The task is to find the biaxial strain in the (110) plane at which MgZnO2 (P-4m2) has a volume per atom of 12.240 Å³, give or take 0.010 Å³. We use PET-OMat-S in UPET and try one setting after another. Only -2.4, -1.6, -0.8 and 0 % are available as settings for the runs, and any answer must be chosen from among them.

At 0 %, the starting point of the search, the result is 12.309 Å³. With a value that is too high, we can use what physics tells us to pick the next setting. In this case stretching a crystal usually gives it more volume, which points toward −1.6 %, and that setting gives 12.170 Å³.

Using a straight line through the last two points, we estimate that the target lies at about −0.79 %. The run at −0.8 %, the nearest available setting, yields 12.243 Å³. This is close enough to 12.240 Å³ to count as a match, so no further runs are needed. In total we made three runs.